For Ta2AsP (P-6m2), the thickness of a film with (11-20) faces was sought at which the work function equals 4.292 eV to within 0.010 eV, using VASP with PBE. No settings other than 5, 6.7, 8.4 and 10.1 Å are accessible in the calculations.

Starting at 5 Å gave 4.454 eV. A value that was too high was obtained with the first run, which used an extreme setting. Settings on one side only are left to be tried. 6.7 Å was run next and yielded 4.426 eV. This moved towards the target without reaching it. Continuing in the same direction, 8.4 Å gave 4.299 eV. This is within the tolerance of the target, and the search was ended after three runs.